### Crystals that contain barium: locating a crystal with a prescribed maximum zone-centre phonon frequency without LO shift

Among 13 crystals that contain barium, the aim was to find one with a maximum zone-centre phonon frequency without LO shift of 256.0 cm⁻¹ within 30.0 cm⁻¹. The maximum zone-centre phonon frequency without LO shift was calculated for one candidate at a time with PET-OMat-S in UPET 0.3.1.

Previously calculated values of the volume per atom for the candidates are summarised below.

```
candidate            volume per atom (Å³)
BaNi2GePb (I4mm)                   22.814
Ba3Pb2O7 (I4/mmm)                  17.605
Ba2HfSe2S2 (I4/mmm)                29.266
Ba2LaNi3O7 (Pmmm)                  14.349
Ba2SnO4 (I4/mmm)                   17.114
Ba3Sr3Zn2N6 (P-6)                  21.355
BaHfAs2 (R-3m)                     26.962
BaIn (CsCl type)                   39.240
BaInCuH6 (F-43m)                   13.151
Ba2CoMoO6 (Fm-3m)                  13.698
Ba2CdHgO4 (P4/mmm)                 21.754
BaHg (CsCl type)                   37.674
Ba4HgSnS6 (P-3m1)                  30.002
```

Among crystals that contain barium, earlier results showed that the maximum zone-centre phonon frequency without LO shift was mostly lower where the volume per atom was larger, and candidates were chosen accordingly.

The search began with Ba2SnO4, which gave 555.6 cm⁻¹.

Since the value exceeded the target, the next candidate had a larger volume per atom. This was BaHfAs2 (26.962 Å³), which gave 190.0 cm⁻¹.

From the last two results, a straight line indicated a volume per atom of about 25.184 Å³. Of the crystals not yet calculated, BaNi2GePb (22.814 Å³) was closest and gave 244.6 cm⁻¹.

This value agreed with the target of 256.0 cm⁻¹ within the tolerance, and the crystal was taken as the one sought.